Screening crystals that contain titanium by minimum direct gap

Among 13 crystals that contain titanium, we look for a minimum direct gap of 3.360 eV, within 0.100 eV. Calculations with r2SCAN+rVV10 in the unnamed code test the candidates one after another. Below is the mean nearest-neighbour distance of each candidate, taken from earlier calculations.

```
candidate   structure  mean nearest-neighbour distance (Å)
KLaTiO4        P4/nmm                               2.1150
ZrTiCo2Bi2      P-4m2                               2.6210
Ba2TiPbO6        Amm2                               2.1284
Mg4HfTiO8        C2/m                               1.9834
MgTiO3            R3c                               1.8872
Ba2TiPbO6        P4mm                               2.1402
MgTiGe2O5        P3m1                               1.9542
HfTiO4           C2/m                               1.9448
TiS2             R-3m                               2.4188
CaTi2PbO6        P4mm                               1.9970
TiGeO4           Cmmm                               1.9028
TiPtS4           C2/m                               2.4062
La2TiPbO6         R-3                               2.0995
```

Among crystals that contain titanium, a larger mean nearest-neighbour distance mostly goes with a smaller minimum direct gap. Earlier results show this. We use it to pick the next candidate.

The search begins with TiPtS4. It gives 0.640 eV. This falls short. A smaller mean nearest-neighbour distance should help, so MgTiO3 is tried. Its mean nearest-neighbour distance is 1.8872 Å, its result 4.058 eV. The linear estimate is a mean nearest-neighbour distance of about 1.9932 Å. Nearest among the rest is CaTi2PbO6, with 1.9970 Å. Its result is 3.172 eV. Draw a straight line through the last two results. It reaches the target near a mean nearest-neighbour distance of 1.9737 Å. The closest remaining candidate is Mg4HfTiO8 (1.9834 Å), which gives 3.430 eV. It meets the tolerance. This crystal is the answer, found after four runs.